# Matching a required mean nearest-neighbour distance among crystals that contain silver

A mean nearest-neighbour distance of 2.029 Å, within 0.040 Å, is the target for a search among 10 crystals that contain silver. The calculations use PBE in VASP, one candidate after another.

The mean atomic mass of the candidates, known in advance, is listed below.

| candidate | structure | mean atomic mass (u) |
|---|---|---|
| RbAgIBr | R3m | 100.0 |
| In3Ag3BiSb | Pm | 124.9 |
| LiTa2AgO6 | R3 | 57.3 |
| LiMg3Ag4 | Im-3m | 63.9 |
| CsTiTlAgF6 | F-43m | 60.7 |
| Ag4PbSb2 | R-3m | 126.0 |
| Ag3Au3Sn2 | R-3m | 144.0 |
| CrAgO2 | C2/m | 48.0 |
| AgBr | rock salt | 93.9 |
| CuAg3Sn4 | P-3m1 | 107.7 |

Among crystals that contain silver, a higher mean atomic mass has mostly gone with a larger mean nearest-neighbour distance in earlier results, and the search uses this as a guide.

For the first candidate, Ag4PbSb2, the mean nearest-neighbour distance comes out as 2.935 Å. This is too high, so the next candidate has a lower mean atomic mass: CrAgO2, at 48.0 u. It gives 2.034 Å. The result lies within the tolerance, so this crystal is the one sought. The search took two runs.